To find the strain along [110] under uniaxial stress at which the transverse strain of HfCoNiSi2 (I-4m2) comes to 0.13 % (within 0.03 %), I ran PBEsol calculations in VASP. Settings other than -1, -0.5, +0.5 and +1 % could not be run, so only those values are covered.

A first run at +0.5 % yields -0.13 %.

So far the result is too low, and a crystal that is stretched in one direction usually shrinks across it. That points to -0.5 %, and running it gave 0.12 %. Close enough: the result is within tolerance, and two runs were needed in total.